The band gap of CdF2 (fluorite) as a function of the pressure

The task is to find the pressure that brings the band gap of CdF2 (fluorite) to 6.0 eV, within 0.1 eV. Each run is a calculation with G0W0@PBE in ABINIT. Before these calculations, all structures were relaxed with PBEsol. Calculations are available only at the following settings: 0, 2.5, 5 and 10 GPa.

The first run, at 0 GPa, gives 5.6 eV. The value from the first run is too low. That run used the outermost setting, so nothing lies further in that direction. We therefore turn to 2.5 GPa, and obtain 5.7 eV. A linear estimate from the last two results points to about 10.0 GPa. We take the closest setting, 10 GPa, and obtain 6.0 eV. This is within the tolerance. No further run is needed.